## AlN (rock salt): adjusting the share of N replaced by C to set the distance to the site's neighbours

The question is at which share of N replaced by C the distance to the site's neighbours of AlN (rock salt) reaches 2.039 Å, within 0.001 Å. I answered it with PBEsol calculations in the unnamed code. Only 0, 3.7, 6.25 and 12.5 % are available as settings for the runs.

The first run, at 6.25 %, gives 2.028 Å. Too low, and one result says nothing about the direction. The next run, at 3.7 %, gives 2.027 Å.

Since the result moved the wrong way, the search turns around to 12.5 %. The value there is 2.039 Å. That meets the target of 2.039 Å: at 12.5 % the value is 2.039 Å, after three runs in total.